For CuPdSi4 (R-3m), the share of Si replaced by Ge giving a density of states near the Fermi level of 0.37 states/eV per atom, to within 0.01 states/eV per atom, was sought through a series of calculations with PBE in the unnamed code. The available settings were limited to 0, 25, 50, 75 and 100 %, and no runs were made at other values.

A first calculation at 100 % yielded 0.40 states/eV per atom. At the outermost setting, the first run had returned a value above the target. The search continued on the one remaining side with 75 %, which gave 0.37 states/eV per atom. The result lay within the tolerance around the target of 0.37 states/eV per atom, so no further run was made.